The question addressed was which of 8 crystals of space group Fd-3m would have a formation energy of -0.3602 eV/atom with a tolerance of 0.0600 eV/atom. Calculations with HSE06 in VASP were performed on one candidate at a time. For all candidates, the mean atomic mass was available beforehand. The values are listed below.

| candidate | mean atomic mass (u) |
|---|---|
| SnO2 | 50.2 |
| SnSe2 | 92.2 |
| Pb2Bi2O7 | 85.9 |
| Sr2NF | 52.1 |
| Sn2Bi2O7 | 69.8 |
| Si2Bi2O7 | 53.3 |
| Ge2Bi2O7 | 61.4 |
| SnS2 | 60.9 |

The choice of candidates was guided by earlier results for crystals of space group Fd-3m, in which the formation energy was mostly higher where the mean atomic mass was higher.

The first calculation, for Sn2Bi2O7, yielded -1.4731 eV/atom. As the value fell short of the target, the next candidate was SnSe2, whose mean atomic mass was higher at 92.2 u. The result was -0.3852 eV/atom. This crystal satisfied the requirement of -0.3602 eV/atom, and the search closed after two runs.